Among 10 crystals that contain scandium, I searched for one whose volume per atom is 9.64 Å³ to within 0.60 Å³. Each candidate was calculated separately with AM05 in SIESTA. Known mean atomic mass of the candidates:

```
candidate            mean atomic mass (u)
Y3ScO6 (R3)                            41
ScGaN2 (R-3m)                          36
Y2ScAlO6 (P-6m2)                       35
YScAl2O6 (R3)                          28
NaLiSc2Te4 (P4/mmm)                    79
ScP2S4I (P4/mmm)                       45
ScInN2 (R-3m)                          47
ScAlN2 (R-3m)                          25
YScAlN3 (P3m1)                         34
ScAlN2 (P3m1)                          25
```

To choose among the candidates, I rely on earlier results for crystals that contain scandium, which show that those with a higher mean atomic mass mostly have a larger volume per atom.

I began with ScInN2, whose volume per atom I calculated as 11.99 Å³.

Since the value exceeds the target, I took Y3ScO6, whose mean atomic mass is lower at 41 u. The result was 13.60 Å³.

The result for Y3ScO6 moved away from the target, against the rule of thumb, so mean atomic mass alone does not settle the matter. I continued the search. Since the value exceeds the target, I took YScAlN3, whose mean atomic mass is lower at 34 u. The result was 11.30 Å³.

A straight line through the last two results puts the target at a mean atomic mass of about 29 u. Of the remaining candidates, YScAl2O6 comes nearest (28 u), and it gave 10.60 Å³.

To bring the value down, I picked ScAlN2 (R-3m), with a lower mean atomic mass (25 u), and got 9.78 Å³.

That matches the target of 9.64 Å³ within the tolerance, so this is the crystal I was after.